Finding the pressure that gives NiCl2 (R-3m) a target maximum zone-centre phonon frequency without LO shift

For NiCl2 (R-3m), we search for the pressure that gives a maximum zone-centre phonon frequency without LO shift of 266.4 cm⁻¹ within 2.0 cm⁻¹, using PBE+D3(BJ) in VASP 6.6.1. For this question, the data set offers runs at 0, 1.5, 3 and 4.5 GPa and nowhere else.

A first run at 0 GPa returns 261.9 cm⁻¹.

A value that is too low at the outermost setting leaves only one direction open. The search therefore tries 1.5 GPa next and obtains 273.9 cm⁻¹. No setting meets the target. The results at 0 GPa and 1.5 GPa, two neighbouring settings, bracket 266.4 cm⁻¹, but neither lies within the tolerance. The closest is 0 GPa, with 261.9 cm⁻¹, and a straight line between the two results reaches the target at about 0.6 GPa.